For LuVO4 (I4_1/amd) I looked for the strain along [001] under uniaxial stress that gives an effective hole mass of 3.90 mₑ, accepting a deviation of up to 0.07 mₑ. The calculations were done with PBE in CP2K. The settings open to me are 0, +1.5, +3 and +4.5 %. Nothing in between can be run.

A first calculation at 0 % yields 5.30 mₑ. The first run was at the end of the setting range, and its value was too high. With only one direction left, I moved to +3 %, which gave 4.32 mₑ. The straight line through the last two results meets the target at about +4.3 %. At +4.5 %, the closest setting, the result is 3.92 mₑ. This is close enough to the target of 3.90 mₑ, and the search ends after three runs.